Finding the pressure that gives ScNbO4 (P-4m2) a target lattice parameter a

At which pressure does the lattice parameter a of ScNbO4 (P-4m2) reach 3.3971 Å, within 0.0040 Å? This is answered here by calculations with PBEsol in GPAW. For reference, the available settings are 0, 5, 10 and 20 GPa, and no others.

The search starts at 0 GPa, with a result of 3.4742 Å.
A value that is too high calls for a change of setting, and pressure usually shortens the lattice parameters. The next choice is 10 GPa, with a result of 3.4335 Å.
A linear estimate from the last two runs puts the target near 18.9 GPa. The closest setting that can be used is 20 GPa, and it gives 3.3987 Å.
The value is now close enough to 3.3971 Å, and the search ends after three runs.